The pressure at which NiCu (R-3m) reaches a target Fermi velocity

We want to find the pressure at which the Fermi velocity of NiCu (R-3m) reaches 3.98 ×10⁵ m/s, within 0.01 ×10⁵ m/s. To answer this, we run calculations with PBEsol in VASP 6.6.1. The calculations are possible at 0, 2, 4 and 6 GPa and at no other setting.

We begin with a run at 0 GPa, which gives 3.86 ×10⁵ m/s.
I start at one end of the range, and the result falls short. This leaves settings on one side only. With 2 GPa, the value becomes 3.90 ×10⁵ m/s.
A linear estimate from the last two points puts the target at about 6.0 GPa. The closest setting available is 6 GPa, and it yields 3.98 ×10⁵ m/s.
Since the value is within the tolerance, the search ends.